Which of these 10 crystals that contain lead has a formation energy of -0.47 eV/atom, within 0.08 eV/atom? The formation energy is calculated with PBEsol in the unnamed code, one candidate at a time.

From earlier calculations, the candidates have the following values of mean nearest-neighbour distance.

| candidate | structure | mean nearest-neighbour distance (Å) |
|---|---|---|
| Ge2Pb2Te3Se | Pmmm | 3.02 |
| CuHgPb2O4 | P4/mmm | 2.10 |
| PbSO4 | Pmn2_1 | 1.65 |
| Pb8Te4Se3S | I4/mmm | 3.11 |
| SrCaTiPbO6 | I-4 | 2.08 |
| Cd3PbTe4 | Pm-3m | 3.06 |
| CdPb2Te2Se | I4/mmm | 2.86 |
| Cd2PbSe3 | P3m1 | 2.68 |
| ZnPbF4 | Cmc2_1 | 2.08 |
| Ag3AuPb3Sb | Pmm2 | 2.90 |

Earlier results for crystals that contain lead show that those with a larger mean nearest-neighbour distance mostly have a higher formation energy, which helps guide the choice.

The first candidate is ZnPbF4, and its formation energy comes out as -2.31 eV/atom. Too low. Moving to a larger mean nearest-neighbour distance, the next choice is Pb8Te4Se3S (3.11 Å), which yields -0.41 eV/atom. The answer is Pb8Te4Se3S, at -0.41 eV/atom. It took two runs to get there.